This section follows a search for the thickness of a film with (110) faces that gives RuOsB4 (Pmm2) a surface energy of 2.351 J/m², within 0.004 J/m², the surface energy being calculated with PBEsol in VASP 6.6.1. It should be kept in mind that the available settings are restricted to 4.9, 7.3, 9.7 and 12.2 Å, and no calculation can be performed between or beyond them.

At 12.2 Å, the starting point, the result is 2.342 J/m².

The search began at an end of the available settings, where the result proved too low. With every remaining option on the opposite side, the natural next step was 7.3 Å, and it produced 2.378 J/m².

Since the target falls between the values found at 7.3 Å and 12.2 Å, we try 9.7 Å, which lies between them, and obtain 2.352 J/m².

With this value inside the tolerance, the search comes to an end.